We want the biaxial strain in the (0001) plane that brings the strain normal to the plane of MgZn2SeS2 (P3m1) to -1.50 %, to within 0.20 %. Calculations with LAK in VASP 6.6.1 are used to find it. The workflow can run calculations only at -3, -1.5, +1.5 and +3 %.

The first run, at -1.5 %, gives 1.00 %. The next run uses +1.5 %. It was chosen because the value so far is too high and because a crystal that is stretched in a plane usually gets thinner across it. The result is -0.83 %. A linear estimate based on the last two runs points to about +2.6 %. At +3 %, the closest setting available, we obtain -1.63 %. The run at +3 % gives -1.63 % and so meets the target of -1.50 %. In total we needed three runs.